Bulk modulus across crystals that contain tellurium: a search for a target value

Among 14 crystals that contain tellurium, we look for a bulk modulus of 54 GPa within 1 GPa, computing each candidate with PBE in VASP. Earlier calculations give the mean nearest-neighbour distance for every candidate, as the following table shows.

| candidate | structure | mean nearest-neighbour distance (Å) |
|---|---|---|
| Cd5Te2SeS2 | I-4m2 | 2.684 |
| BeTe2 | Pa-3 | 2.711 |
| Zn2Cd4TeS5 | P3m1 | 2.488 |
| Zn2Hg2TeSe2S | R3m | 2.537 |
| Cd5Te2Se2S | R3m | 2.688 |
| Cd4TeSeS2 | P3m1 | 2.633 |
| InTe | rock salt | 3.143 |
| Be2HgTe2Se | I-4m2 | 2.467 |
| CdTe | P3_121 | 2.892 |
| Mg4Te2SeS | P3m1 | 2.622 |
| Zn3Cd2TeSe4 | Imm2 | 2.575 |
| ZnCd3Te2Se2 | Fmm2 | 2.631 |
| LiYTe2 | R3m | 2.862 |
| ZrGeTe | P4/nmm | 2.878 |

Among crystals that contain tellurium, a larger mean nearest-neighbour distance has mostly gone together with a lower bulk modulus in earlier results, and the search makes use of this.

For LiYTe2, the first candidate, we obtain a bulk modulus of 18 GPa.

Since the result is too low, we go to a smaller mean nearest-neighbour distance: Zn2Cd4TeS5, at 2.488 Å, gives 53 GPa.

The result lies within the tolerance. We take this crystal as the answer and end the search.